Adjusting biaxial strain in the (001) plane to reach a target strain normal to the plane in YSc4In3N8 (Pm)

Goal: find the biaxial strain in the (001) plane at which the strain normal to the plane of YSc4In3N8 (Pm) equals 0.8 % to within 0.1 %. Method: r2SCAN calculations in VASP. The available settings are -1.6, -0.8, +0.8 and +1.6 %. Values between them cannot be run.

The first run, at +0.8 %, gives −0.4 %.

At this point the result is too low. It is known that a crystal that is stretched in a plane usually gets thinner across it. Applying this, the next setting is −0.8 %, and the run gives 0.4 %.

A linear estimate from the last two runs puts the target near −1.60 %. We use the closest available setting, −1.6 %. It gives 0.8 %.

This lies within the tolerance around the target, and the search is complete after three runs.